At which biaxial strain in the (0001) plane does Pb2SeS (R-3m) reach a mean nearest-neighbour distance of 2.9914 Å, within 0.0007 Å? Runs with PBEsol in VASP answer this. The available settings are 0, +0.5, +1 and +1.5 %, and no others can be run.

Run 1: 0 %, result 2.9816 Å. As stretching a crystal usually moves its atoms apart, a value that is too low calls for a step toward +1 %. That run gives 2.9911 Å. This result is close enough to 2.9914 Å, and the search ends.